Dependence of the change in volume per atom of AlIr (CsCl type) on the pressure and search for a target value

For AlIr (CsCl type), the pressure is sought at which a change in volume per atom of -1.6 % is obtained, with a tolerance of 0.2 %. All runs were carried out with PBEsol in Quantum ESPRESSO. Runs are possible at 4, 8, 12 and 16 GPa only, and no other settings were considered.

A first run at 16 GPa gives -5.5 %.

A value that was too low was obtained at the extreme setting used first, so that only one side of the range was left to be searched. The calculation with 8 GPa gave -3.0 %.

Assuming a linear dependence between the last two points, the target would be reached at about 3.5 GPa. At 4 GPa, the nearest setting available, -1.5 % is obtained.

The target value, -1.6 %, is thus reached within the tolerance, and the search was stopped.